The question is at which share of Zr replaced by Ti the Debye temperature of ZrC (rock salt) reaches 662.7 K, within 8.0 K. Calculations with PET-OMAD-S in UPET 0.3.1 answer it. Runs are available only at the following settings: 0, 25, 50, 75 and 100 %.

At 0 % the result is 647.5 K.

The opening run used the extreme setting at one end. Its value lay below the target. The remaining candidates all lie on one side of it. Of these, 50 % comes next. It yields 724.5 K.

The target lies between the results at 0 % and 50 %. The next run is at 25 %, between the two. It gives 687.4 K.

The results for 0 % and 25 % straddle 662.7 K. The two settings are neighbours, so no setting lies between them. Neither result is close enough. The closest setting is 0 %, with a value of 647.5 K. The target would be reached at about 10 % on a straight line.